This search asks which of 12 crystals that contain rubidium has a band gap of 5.0 eV, within 0.2 eV. We calculate the band gap with MS2 in GPAW, one candidate at a time. A prior relaxation with PBE provides the crystal structures for these calculations. The table below lists the mean atomic mass of each candidate, which is already known.

| candidate | mean atomic mass (u) |
|---|---|
| RbSrIBr2 (P4/mmm) | 91.96 |
| CsRb (CsCl type) | 109.19 |
| RbLaAl2As2 (Pm) | 71.36 |
| CsRb3I2Br2 (I4/mmm) | 100.37 |
| CsRb2KI2Br2 (I-4m2) | 94.57 |
| RbSnIBr2 (P4/mmm) | 98.18 |
| RbAu3O2 (P-3m1) | 118.06 |
| RbGeIBr2 (P4/mmm) | 88.96 |
| RbKMg2F6 (Fm-3m) | 28.72 |
| RbKHgO2 (I4mm) | 71.43 |
| RbNa3F4 (Pm-3m) | 28.80 |
| RbNa3F4 (Cmmm) | 28.80 |

This trend holds for crystals that contain rubidium in earlier results: as the mean atomic mass gets higher, the band gap mostly gets smaller. It guides which candidate comes next. First, we calculate CsRb2KI2Br2 and obtain 4.5 eV. The result falls short of the target. We pick RbGeIBr2, with a lower mean atomic mass of 88.96 u, and obtain 0.5 eV. Against the rule of thumb, RbGeIBr2 lands further from the target. The mean atomic mass alone does not decide the outcome. To raise the value, the next candidate is RbNa3F4 (Pm-3m), with a lower mean atomic mass of 28.80 u. It gives 5.0 eV. This is the crystal the search looks for, so the search stops.